The target is a formation energy of 0.2127 eV/atom, within 0.0500 eV/atom, among 10 crystals that contain nitrogen. Each candidate's formation energy is calculated in turn with rev-vdW-DF2 in CP2K. Below is the volume per atom of each candidate, taken from earlier calculations.

\begin{tabular}{lrr}
\hline
candidate & structure & volume per atom (Å³) \\
\hline
CaYH2N & P-6m2 & 21.2 \\
Ba2VBiN4 & P4mm & 18.4 \\
ZnSnN2 & R3m & 14.2 \\
ScN & WC type & 11.7 \\
Nb3Al2GaN8 & Pm & 13.8 \\
BaRuN2 & R3m & 17.4 \\
Na3N & ReO3 type & 26.7 \\
HfWCN & P3m1 & 10.9 \\
ScGaN2 & P3m1 & 13.1 \\
HfSiGe4N8 & C2/m & 10.6 \\
\hline
\end{tabular}

Earlier results for crystals that contain nitrogen point to a rule that holds for most of them: a larger volume per atom goes with a higher formation energy. The candidates were picked on that basis. The first candidate is HfWCN, with a formation energy of −0.8932 eV/atom. That is too low, so the next candidate has a larger volume per atom: CaYH2N, at 21.2 Å³. It gives −0.3775 eV/atom. The result is below the target, so I took Na3N, with a larger volume per atom of 26.7 Å³. It gives 0.1678 eV/atom. The target is met by Na3N, with 0.1678 eV/atom, after three runs in total.